Goal: a net spin moment per atom of 0.214 μB, to within 0.030 μB. The candidates are 11 crystals of four elements. PBEsol+U calculations in VASP are run for one at a time.

Earlier calculations give the mean nearest-neighbour distance of each candidate. The table lists them.

| candidate | structure | mean nearest-neighbour distance (Å) |
|---|---|---|
| Ba2FePbO6 | Fm-3m | 2.1513 |
| LiCrAsI | P3m1 | 2.6862 |
| MgMnTeSe | Pmm2 | 2.6263 |
| HfVSn2O8 | Immm | 1.9969 |
| LiCrAsCl | P3m1 | 2.5823 |
| CaY2CrO6 | R-3 | 2.0284 |
| LuTiAl2O6 | P4/mmm | 1.9592 |
| LiCrAsBr | P3m1 | 2.6204 |
| MgCr4CdSe8 | F-43m | 2.5591 |
| SrEuMg4Sb4 | P2/m | 2.9521 |
| CaLa2CrO6 | R-3 | 2.0488 |

The choice is guided by earlier results. In crystals of four elements, a larger mean nearest-neighbour distance mostly comes with a larger net spin moment per atom.

The search begins with HfVSn2O8. It gives 0.083 μB. Below target, so the search turns to a larger mean nearest-neighbour distance. Ba2FePbO6 has 2.1513 Å and gives 0.398 μB. Draw a straight line through the last two results. It reaches the target near a mean nearest-neighbour distance of 2.0611 Å. The closest remaining candidate is CaLa2CrO6 (2.0488 Å), which gives 0.200 μB. It meets the tolerance. This crystal is the answer, found after three runs.